## Bi4Te5Se (single layer): control of the minimum direct gap by variation of the strain along the line at right angles to a shortest lattice vector under uniaxial stress

The aim is to identify the strain along the line at right angles to a shortest lattice vector under uniaxial stress for which the minimum direct gap of Bi4Te5Se (single layer) equals 1.031 eV to within 0.010 eV. This is addressed by calculations with VASP at the PBEsol level. Runs can be carried out at 0, +1.2, +2.4 and +3.6 % and at no other settings.

The search is started at +3.6 %, which yields 0.943 eV. With the first run placed at the extreme setting and its value too low, all remaining candidates lay on one side. Of these, +1.2 % was calculated next and yielded 1.111 eV.

The straight line through the two latest values crosses the target at roughly +2.3 %. Accordingly, +2.4 % is chosen as the nearest available setting, and 1.033 eV is obtained. The result therefore agrees with the target of 1.031 eV within the tolerance, so no further runs were made. In total, three runs were required.